**Matching a set formation energy within a group of crystals of space group P2_1 that contain germanium**

Calculations with PBE in CP2K search 9 crystals of space group P2_1 that contain germanium for a formation energy of -0.210 eV/atom, within 0.010 eV/atom. One candidate is calculated at a time. For each candidate, the volume per atom was calculated earlier. These values appear below.

| candidate | volume per atom (Å³) |
|---|---|
| CoIrGe2 | 14.366 |
| Ni4Si3Ge | 12.687 |
| PdMoGe2 | 16.024 |
| SiGeN2O | 13.162 |
| NiRuGe2 | 14.015 |
| Co2SiGe | 11.686 |
| Ru2SiGe | 14.111 |
| PdIrGe2 | 15.618 |
| PdPtGe2 | 16.662 |

Earlier results for crystals of space group P2_1 that contain germanium suggest a rule. A larger volume per atom mostly comes with a higher formation energy. Candidates were chosen with this in mind.

1. The search starts with CoIrGe2. The result is -0.080 eV/atom.
2. The value is too high. The search moves to a smaller volume per atom. NiRuGe2, with 14.015 Å³, gives -0.215 eV/atom.

The crystal meets the condition. The search took two runs.